## Search of crystals that contain molybdenum for a target elastic constant C33

Candidates: 11 crystals that contain molybdenum. The elastic constant C33 of each is calculated in turn with MACE-MPA-0 in MACE until one reaches 115 GPa within 10 GPa. Mean nearest-neighbour distance for each candidate, from earlier calculations:

| candidate | structure | mean nearest-neighbour distance (Å) |
|---|---|---|
| Nb5Mo3 | P4/mmm | 2.7840 |
| HfTi2MoN4 | P4/mmm | 2.1063 |
| CrMoC2 | P4/mmm | 2.1109 |
| NbNi6Mo | P-6m2 | 2.5514 |
| La2Al8Mo | P4/mmm | 2.8713 |
| Ti2CoMo | P4/mmm | 2.6450 |
| TiCo4Mo | R-3m | 2.4571 |
| Co2RhMo | P4/mmm | 2.6165 |
| TaCuWMo3 | R3m | 2.6830 |
| MoB2 | I4_1/amd | 1.9649 |
| Cr2WMoN4 | P3m1 | 2.0974 |

For crystals that contain molybdenum, earlier results show that those with a larger mean nearest-neighbour distance mostly have a lower elastic constant C33. The next candidate is chosen on this basis.

The search starts with NbNi6Mo, which gives 351 GPa.

The result is above the target, so the next candidate has a larger mean nearest-neighbour distance: La2Al8Mo, at 2.8713 Å. It gives 118 GPa.

This crystal is the one sought. The search is complete.